Finding the strain along [010] under uniaxial stress that gives Si2GeO6 (C2) the wanted uniaxial stress

Task: find the strain along [010] under uniaxial stress at which the uniaxial stress of Si2GeO6 (C2) reaches −0.67 GPa, within 0.07 GPa. Calculations use PBE in Quantum ESPRESSO. Results can be obtained only for -1, -0.5, +0.5 and +1 %.

The first run is at +1 %. It gives 0.74 GPa. The value so far is too high. Since more stretching needs more tensile stress, the next setting is −0.5 %. It gives −0.33 GPa. A linear estimate puts the target near −0.98 %. The run at −1 %, the nearest available, gives −0.68 GPa. That meets the target of −0.67 GPa within the tolerance. No further runs are needed.